Calculations with PBEsol in Quantum ESPRESSO determine at which pressure the band gap of MgZn4O5 (R3m) reaches 1.011 eV, to within 0.008 eV. No setting other than 0, 5, 10 and 20 GPa can be run.

The search starts at 0 GPa, which gives 0.919 eV.

Since the first run sat at the edge of the available settings and fell short of the target, the search can move in one direction only. 5 GPa comes next and yields 0.969 eV.

Drawing a straight line through the last two points puts the target near 9.2 GPa. At 10 GPa, the nearest available setting, the value is 1.013 eV.

The value falls within the tolerance, and no further runs are needed.